The band gap of MgZn2Se3 (Imm2) should reach 2.23 eV within 0.01 eV. The strain along [001] under uniaxial stress is varied to find the point. Method: r2SCAN, program: GPAW. Calculations can be done for 0, +1.5, +3 and +4.5 % and for no other settings.

Run 1, at 0 %: 2.31 eV. An extreme setting was used for the first run. The value it gave was too high. The search can only move one way from there. +1.5 % came next. It gave 2.27 eV. A straight line through the last two runs reaches the target at about +3.0 %. The nearest available setting is +3 %. It gives 2.23 eV. This is within the tolerance. The search ends here.